### Finding the share of Na replaced by Li that gives Na4AgBr2Cl3 (Immm) a chosen maximum zone-centre vibration frequency

We want the share of Na replaced by Li at which Na4AgBr2Cl3 (Immm) has a maximum zone-centre vibration frequency of 331.70 cm⁻¹, within 4.00 cm⁻¹. To find it, runs are made with PBEsol in the unnamed code. Only the settings 0, 25, 50, 75 and 100 % are available for calculation.

The first run, at 100 %, gives 339.51 cm⁻¹. With the first setting already at the limit of the range and its result too high, every remaining candidate lies on one side. Next in line is 50 %, with a result of 300.89 cm⁻¹. As the target lies between the results for 50 % and 100 %, a run at 75 %, between them, comes next. It gives 330.19 cm⁻¹. That is close enough to the target to count, and the search ends here.